This experiment searches 12 bromine-doped crystals for a change in volume per atom of 1.5 %, allowing 0.2 % either way. Each candidate is calculated separately with r2SCAN, using the unnamed plane-wave code. The table below summarises the distance to the site's neighbours for each candidate, taken from earlier calculations.

```
candidate	crystal structure	defect	mean distance to neighbours (Å)
In4SeS3	Pm	Br-doped, cell of 32 atoms	2.9110
ZnTe	P6_422	Br-doped, cell of 24 atoms	2.8739
In2CuAsSe2	I-4m2	Br-doped, cell of 30 atoms	2.9108
CuInS2	P-4m2	Br-doped, cell of 32 atoms	2.8202
ZnCd5Se2S4	Cm	Br-doped, cell of 24 atoms	2.8500
AlGaCu2S4	I-42m	Br-doped, cell of 32 atoms	2.6893
BaTe	CsCl type	Br-doped, cell of 32 atoms	3.7260
PbO2	P4_2/mnm	Br-doped, cell of 24 atoms	2.6860
CdHg2Te3	P3m1	Br-doped, cell of 24 atoms	3.0794
GeSnSb2Te5	Cm	Br-doped, cell of 36 atoms	3.1664
MgZn4Te5	R3m	Br-doped, cell of 30 atoms	2.7882
MoP2	Cmc2_1	Br-doped, cell of 36 atoms	2.4343
```

A guide for the search comes from earlier results for bromine-doped crystals. Within this group, a larger distance to the site's neighbours mostly goes with a smaller change in volume per atom. We start with Br-doped CuInS2. Its change in volume per atom comes out as 3.0 %. Since the value is too high, the next crystal should have a larger distance to the site's neighbours. The choice is Br-doped CdHg2Te3, at 3.0794 Å, and it yields 1.5 %. The result matches the target of 1.5 % within the tolerance, and this crystal is the one sought. The search ends after two runs.